Using optB88-vdW in SIESTA 5.4.2, we search for the pressure that brings the mean nearest-neighbour distance of LiBr (wurtzite) to 2.4575 Å, accepting any result within 0.0070 Å. The setup allows runs at 0, 1.5, 3 and 4.5 GPa only, and nothing in between.

The first run, at 0 GPa, gives 2.5582 Å. Our current value was too high. Physics helps here: pressure usually brings the atoms closer together. That fixes the side of the next setting, 1.5 GPa, and the run there gave 2.5010 Å. A linear estimate from the two most recent runs gives about 2.6 GPa. The nearest available setting is 3 GPa, which yields 2.4554 Å. The value is within the tolerance, and we stopped the search at this point, after three runs in total.